# Looking through crystals that contain gallium for the right band gap

Which of 11 crystals that contain gallium has a band gap of 3.44 eV, to within 0.09 eV? We calculate the band gap for one candidate at a time, using r2SCAN in the unnamed code.

For every candidate we already know the mean atomic mass, as shown in the following table.

```
candidate            mean atomic mass (u)
Al2GaInN4 (Cm)                         37
Ga2B3As5 (R3m)                         55
Ga2SbAs (P-4m2)                        84
Ga8Sb7P (F-43m)                        90
MgGa2O4 (Imma)                         33
Ga3In5Ni4 (P-43m)                      85
Al2Ga2Sb2PN (P2)                       60
Ga3RuC4 (Immm)                         45
Al10GaInAs12 (Amm2)                    56
Ga5As2P3 (R3m)                         59
AlGaCd2As2S2 (Pm)                      67
```

Among crystals that contain gallium, a higher mean atomic mass has mostly gone with a smaller band gap in earlier results, and this helps us decide what to try next.

We start with Ga3In5Ni4, whose band gap comes out as 0.00 eV. That falls short of the target, so we choose a candidate with a lower mean atomic mass, namely MgGa2O4 at 33 u. The calculation gives 3.45 eV. This is close enough, so this crystal is our answer after two runs.